**Candidates for a given minimum direct gap from crystals that contain phosphorus**

We look for a crystal among 13 crystals that contain phosphorus whose minimum direct gap is 1.102 eV, to within 0.050 eV. Each candidate is calculated in turn, using PBEsol in FLEUR MaX-R8.1. The geometries used here come from an earlier relaxation with PBE.

Each candidate's mean atomic mass is already known. The table below shows these values.

| candidate | structure | mean atomic mass (u) |
|---|---|---|
| Na3Bi2PS6 | P-3m1 | 59.19 |
| GaInP2 | P3m1 | 61.62 |
| SrGa2P2 | P6_3/mmc | 57.80 |
| K2NaGaP2 | Ibam | 38.81 |
| Na3PSe4 | I-43m | 51.98 |
| Ga4As3P | P3m1 | 66.83 |
| Al5As2P3 | I-4m2 | 37.77 |
| Al4SbAs2P | Pmm2 | 51.31 |
| B6P | R-3m | 13.69 |
| Mg2PBr | R3m | 39.87 |
| K2Pb2SbP | P3m1 | 107.55 |
| AlIn2As2P | I-4m2 | 72.91 |
| GaP | zinc blende | 50.35 |

For crystals that contain phosphorus, earlier results link the mean atomic mass and the minimum direct gap. Where the mean atomic mass is higher, the minimum direct gap is mostly smaller. This guides the selection.

The calculation for K2Pb2SbP comes first. It yields 0.279 eV. The target is higher than this result. A candidate with a lower mean atomic mass is therefore chosen. AlIn2As2P, at 72.91 u, gives 0.363 eV. The value is below the target. The next candidate needs a lower mean atomic mass. GaP has 50.35 u and gives 1.502 eV. The target is estimated at a mean atomic mass of about 58.27 u by a straight line through the last two points, and SrGa2P2, with 57.80 u, is the closest remaining choice. It gives 0.269 eV. From a linear estimate through the last two points, the target lies at a mean atomic mass of about 52.77 u. Na3PSe4, at 51.98 u, comes closest and returns 1.072 eV. This crystal meets the requirement. The search ends after five runs.